The share of Se replaced by S at which BeSe (zinc blende) attains a given mean nearest-neighbour distance

For BeSe (zinc blende), the aim is a mean nearest-neighbour distance of 2.16 Å, within 0.01 Å, by adjusting the share of Se replaced by S. Each run is calculated with LAK in VASP 6.6.1. Calculations are available only at 0, 25, 50, 75 and 100 %.

Starting at 100 %, the result is 2.12 Å. The value from the first run, made at an extreme setting, lies below the target. With the search thus confined to one side, 75 % follows and gives 2.14 Å. A straight line through the last two runs reaches the target at about 50 %. The nearest available setting, 50 %, gives 2.17 Å. The result meets the target of 2.16 Å within the tolerance, so the search stops here.